**Selecting a crystal with a target maximum zone-centre phonon frequency without LO shift from crystals of space group Fm-3m**

From 11 crystals of space group Fm-3m, a crystal with a maximum zone-centre phonon frequency without LO shift of 287.5 cm⁻¹, within 20.0 cm⁻¹, was sought. Each candidate was calculated individually with PBEsol in the unnamed plane-wave code. For each candidate, the volume per atom was already available from earlier calculations and is listed here.

| candidate | volume per atom (Å³) |
|---|---|
| Na6CdBr8 | 27.56 |
| Cs2PtBr6 | 33.24 |
| Sr2VReO6 | 11.63 |
| Li3Y | 22.72 |
| Cs2InAgCl6 | 27.99 |
| La2TiMnO6 | 11.30 |
| GeF3 | 16.31 |
| Cs2LiSbI6 | 40.94 |
| BaCaTi2O6 | 11.96 |
| Ba2TiRuO6 | 12.50 |
| Cs2YCuBr6 | 31.50 |

The choice was guided by earlier results for crystals of space group Fm-3m, in which a larger volume per atom mostly went with a lower maximum zone-centre phonon frequency without LO shift. A first calculation for BaCaTi2O6 yielded a maximum zone-centre phonon frequency without LO shift of 810.9 cm⁻¹. As the last result was too high, the search moved to a larger volume per atom and took Cs2YCuBr6 (31.50 Å³), giving 189.7 cm⁻¹. The straight line through the previous two results reached the target at a volume per atom of about 28.42 Å³. Among those left, Cs2InAgCl6 was nearest, at 27.99 Å³, and its result was 275.6 cm⁻¹. This matched the target of 287.5 cm⁻¹ within the tolerance, so this crystal was the one being looked for.